The task is to find which of 8 crystals that contain calcium has a transverse speed of sound of 3.43 km/s, within 0.04 km/s. For this, the transverse speed of sound of one candidate after another is calculated with vdW-DF-cx, using SIESTA 5.4.2. Each candidate has a known mean atomic mass, and these values are listed in the following table.

```
candidate     structure  mean atomic mass (u)
Ca2SeS           P4/mmm                    48
CaAl2            P6/mmm                    31
BaCaNb2O6         Fm-3m                    46
CaSiF6            Fm-3m                    23
CaMgGe     half-Heusler                    46
CaZnTe2            R-3m                    90
CaS           rock salt                    36
Ca3PbO            Pm-3m                    69
```

Earlier results for crystals that contain calcium show that those with a higher mean atomic mass mostly have a lower transverse speed of sound. This is used to guide the choice of the next candidate.

A value of 3.98 km/s is obtained for BaCaNb2O6, the first candidate. This result is too high, so a crystal with a higher mean atomic mass is chosen next: Ca2SeS, whose mean atomic mass is 48 u. It gives 3.44 km/s. The target, 3.43 km/s, is met within the tolerance, so the search ends with this crystal after two runs.